# Finding the biaxial strain in the (010) plane at which HfTi3O8 (Cmmm) reaches a target mean nearest-neighbour distance

We look for the biaxial strain in the (010) plane at which HfTi3O8 (Cmmm) has a mean nearest-neighbour distance of 2.022 Å. A difference of 0.002 Å is allowed. The runs use PBE in VASP. Only a fixed set of settings can be used. These are 0, +1.5, +3 and +4.5 %.

We begin with +3 % and obtain 2.007 Å.

With the value too low, and knowing that stretching a crystal usually moves its atoms apart, we choose +4.5 %. This run gives 2.022 Å. The result lies within the tolerance of the target value. We stop.